Among 13 crystals that contain iron, the target is a net spin moment per atom of 1.72 μB to within 0.05 μB. Calculations use LDA in SIESTA 5.4.2 and treat one candidate at a time. Crystal structures were taken from earlier PBEsol relaxations.

The table below lists the density of states near the Fermi level of every candidate, taken from earlier calculations.

| candidate | DOS within 0.2 eV of the Fermi level (states/eV per atom) |
|---|---|
| FeCoPt2 (P4/mmm) | 0.83 |
| FeCo6Pd (Pmm2) | 0.95 |
| FeCu2SnSe4 (I-42m) | 0.47 |
| GaFeCo2 (Heusler) | 0.38 |
| MnFeNiPt (Cmmm) | 1.51 |
| FeCoB2 (P2_1/m) | 0.70 |
| Fe3Co2Pt3 (P-4m2) | 0.99 |
| FePd (CsCl type) | 1.57 |
| FeNi2Pt (Cmmm) | 1.05 |
| MnFe2Ni2Pt3 (Cmmm) | 1.00 |
| MnFe3 (R-3m) | 1.23 |
| Fe3Pd (Cmmm) | 1.07 |
| MnFeCo3Pd3 (P2/m) | 1.02 |

Earlier results show a trend for crystals that contain iron. Those whose density of states near the Fermi level is higher mostly have a larger net spin moment per atom, and this guides the selection. We start with FeNi2Pt: 1.09 μB. Too low. Next is MnFeNiPt, whose density of states near the Fermi level is higher at 1.51 states/eV per atom. Result: 1.53 μB. To bring the value up, FePd is chosen for its higher density of states near the Fermi level of 1.57 states/eV per atom. It yields 1.69 μB. This crystal fits the requirement within the tolerance, which completes the search after three runs.